## Screening crystals that contain nitrogen for a chosen mean nearest-neighbour distance

The search covers 10 crystals that contain nitrogen, with a mean nearest-neighbour distance of 2.1113 Å, within 0.0100 Å, as the aim. One candidate at a time is calculated with LDA in SIESTA 5.4.2. The candidates and their known mean atomic mass are these:

| candidate | mean atomic mass (u) |
|---|---|
| HfW3Mo2N6 (P-3m1) | 83.83 |
| FeN (zinc blende) | 34.93 |
| In4PN3 (P-43m) | 66.53 |
| Cr2N (P-31m) | 39.33 |
| Zr3N4 (I-43d) | 47.10 |
| HfTi2Mo3N6 (P3m1) | 53.84 |
| ZrTiN2 (R-3m) | 41.78 |
| Ta3Nb3P4N2 (P1) | 81.12 |
| GaN (WC type) | 41.87 |
| Ta4CN3 (Cmmm) | 97.23 |

The choice is guided by earlier results for crystals that contain nitrogen, in which the mean nearest-neighbour distance is mostly larger where the mean atomic mass is higher.

Starting with ZrTiN2, the result is 2.1599 Å. Since the result lies above the target, the next candidate should have a lower mean atomic mass. The choice is FeN (34.93 u), giving 1.7999 Å. Since the result is too low, Cr2N is taken next, with its higher mean atomic mass of 39.33 u. It gives 1.8899 Å. After three runs, the search closes without a match. The guiding rule and the data gathered point to a mean atomic mass between 39.33 u and 41.78 u, but none of the remaining candidates lies there. The nearest value obtained was that of ZrTiN2, at 2.1599 Å.